Searching crystals that contain rubidium for a chosen mean nearest-neighbour distance

To find a crystal with a mean nearest-neighbour distance of 3.403 Å, within 0.040 Å, among 12 crystals that contain rubidium, we calculate the mean nearest-neighbour distance of the candidates one by one, with r2SCAN in VASP 6.6.1.

The mean atomic mass is already known for each candidate, as listed below.

| candidate | structure | mean atomic mass (u) |
|---|---|---|
| CsRbS3 | Cmc2_1 | 63 |
| Rb2Sn2O3 | R-3m | 65 |
| CsRb3Pt2Cl12 | P-4m2 | 67 |
| RbTlCl3 | Fm-3m | 79 |
| CsRb2ScF6 | I4/m | 46 |
| Rb2SbCl6 | Fm-3m | 56 |
| Rb2NaScF6 | Fm-3m | 35 |
| RbPbI3 | cubic perovskite | 135 |
| Rb2CdSeSO6 | R-3m | 45 |
| CsRbSiI5Br | Imm2 | 107 |
| RbAlF4 | P4/mbm | 31 |
| RbTiCuN2 | P-4m2 | 45 |

In earlier results for crystals that contain rubidium, the mean atomic mass and the mean nearest-neighbour distance mostly rise together: a higher mean atomic mass tends to come with a larger mean nearest-neighbour distance. This informs which candidate we take. For Rb2CdSeSO6, the first candidate, the mean nearest-neighbour distance is 1.935 Å. We are below the target, so we move to a higher mean atomic mass and take CsRbSiI5Br (107 u). The result is 2.922 Å. The result falls short of the target. Next comes RbPbI3, with a higher mean atomic mass of 135 u, and it gives 3.430 Å. The search is complete after three runs, since this crystal meets the requirement.